This section determines the share of Sb replaced by P required for AlSb (zinc blende) to reach a linear thermal expansion coefficient at 300 K of 3.92 ×10⁻⁶/K within 0.05 ×10⁻⁶/K. All runs were performed in VASP at the PBEsol level. Only the settings 0, 25, 50, 75 and 100 % can be used for the runs.

The first setting tested was 25 %, giving 3.81 ×10⁻⁶/K.

The value falls short of the target, and with a single point the direction of change is unknown. A second calculation at 75 % gave 3.37 ×10⁻⁶/K.

This moved away from the target. The direction was therefore reversed, and 0 % gave 3.95 ×10⁻⁶/K.

The required value of 3.92 ×10⁻⁶/K is reproduced within the tolerance. No further settings were tried.